The task is to find, among 13 crystals of space group I-4m2, one with an effective electron mass of 0.79 mₑ within 0.03 mₑ. Candidates are calculated one after another using PBEsol in VASP.

The table below lists the band gap of every candidate, taken from earlier calculations.

\begin{tabular}{lr}
\hline
candidate & band gap (eV) \\
\hline
Mg2HgTe2Se & 0.738 \\
Cd5Se2S3 & 0.721 \\
Zn5Se4S & 1.345 \\
NaLiBi2Te4 & 0.346 \\
Zn3TeSe2 & 0.987 \\
Zn2CdSe2S & 1.022 \\
B7P2N5 & 0.483 \\
RbMg2AsSe & 0.542 \\
KNaHCl & 3.580 \\
Y2VAsO8 & 3.428 \\
ZrSi2SnO8 & 2.809 \\
ZrSiGeSnO8 & 2.880 \\
Mg4PNCl2 & 1.557 \\
\hline
\end{tabular}

For crystals of space group I-4m2, previous calculations suggest that the band gap and the effective electron mass tend to rise together. We choose the next candidate on that basis.

First, Zn5Se4S is calculated, giving an effective electron mass of 0.10 mₑ. This is too low, so the next candidate should have a larger band gap: ZrSiGeSnO8, with 2.880 eV. It gives 0.40 mₑ. The value lies below the target, and the next choice is therefore KNaHCl, with a larger band gap of 3.580 eV. Its result is 0.79 mₑ. This crystal meets the requirement, so no further candidates need to be checked.